### Which strain along [110] under uniaxial stress gives CaHfAg2Sn4 (P4/mmm) the wanted volume per atom

Question: which strain along [110] under uniaxial stress brings the volume per atom of CaHfAg2Sn4 (P4/mmm) to 21.84 Å³, within 0.01 Å³? Method: PBEsol in Quantum ESPRESSO. Only -1.5, -1, -0.5 and 0 % can be used as settings.

Starting at 0 % gives a value of 21.94 Å³. The value so far is too high. It is known that stretching a crystal usually gives it more volume. The next setting is therefore -0.5 %. It gives 21.89 Å³. A linear estimate from the last two runs puts the target near -1.00 %. The run is made at -1 %, the closest available setting. The result is 21.84 Å³. That is within the allowed distance from 21.84 Å³. The search is complete.